The search is for a crystal among 12 crystals that contain aluminium whose formation energy is −0.79 eV/atom within 0.03 eV/atom. Calculations with PBE in GPAW are done for one candidate at a time.

Values of mean nearest-neighbour distance known from earlier calculations are listed below for each candidate:

| candidate | mean nearest-neighbour distance (Å) |
|---|---|
| Al2InN3 (Cm) | 1.95 |
| Ta4AlInC2 (P-6m2) | 2.38 |
| AlCuO2 (P4mm) | 1.95 |
| Al8AsP7 (R3) | 2.35 |
| AlNi (P4/mmm) | 2.51 |
| TiAl2Ag (P4/mmm) | 2.82 |
| BaSrAl7Ga (Cm) | 2.81 |
| Al5GaIn2 (Fmmm) | 2.90 |
| AlInSbAs (Pmn2_1) | 2.58 |
| AlAuTeS (R3m) | 2.41 |
| AlIn2As2N (I-4m2) | 2.37 |
| Nb3Al (Pm-3n) | 2.67 |

Since earlier results for crystals that contain aluminium show that a higher formation energy is mostly found together with a larger mean nearest-neighbour distance, the candidates were chosen accordingly. For AlIn2As2N, taken as the first candidate, −0.08 eV/atom is obtained. This is too high, so a crystal with a smaller mean nearest-neighbour distance is taken next: Al2InN3, with a mean nearest-neighbour distance of 1.95 Å. It gives −0.79 eV/atom. The search therefore stops here, since this is the crystal that was sought.